## Screening crystals of space group P4/mmm for a chosen shear modulus

Which of 14 crystals of space group P4/mmm has a shear modulus of 57.08 GPa, within 2.00 GPa? We answer this one candidate at a time. Each calculation uses CHGNet 0.3.0 in the chgnet package. From earlier calculations we have the following mean nearest-neighbour distances.

```
candidate  mean nearest-neighbour distance (Å)
CaCoCO2                                  2.002
Sr2ZrMnO6                                2.133
Sr2TiMnO6                                2.100
KNaH2                                    2.654
NiSi                                     2.460
La2AlRuO6                                2.072
CdCoO2                                   2.271
LaPrV2O6                                 2.135
MoTe2O9                                  1.920
Sr2NbSnO6                                2.217
Sr2HfMnO6                                2.124
La2ScFeO6                                2.158
AuPt                                     2.797
BaCoCO2                                  2.138
```

For crystals of space group P4/mmm, mean nearest-neighbour distances and shear moduli mostly move in opposite directions in earlier results. So a larger mean nearest-neighbour distance points to a lower shear modulus. The choice follows this rule.

The first calculation is for Sr2HfMnO6. It yields 69.56 GPa.

Too high. The next candidate needs a larger mean nearest-neighbour distance. We take CdCoO2, at 2.271 Å. The result is 37.64 GPa.

Draw a straight line through the last two points. It meets the target near a mean nearest-neighbour distance of 2.181 Å. La2ScFeO6 is closest, at 2.158 Å, and yields 67.17 GPa.

The last two results define a straight line. It reaches the target at a mean nearest-neighbour distance of roughly 2.197 Å. The nearest candidate left is Sr2NbSnO6, at 2.217 Å, which gives 58.15 GPa.

This crystal meets the target of 57.08 GPa. The search stops here.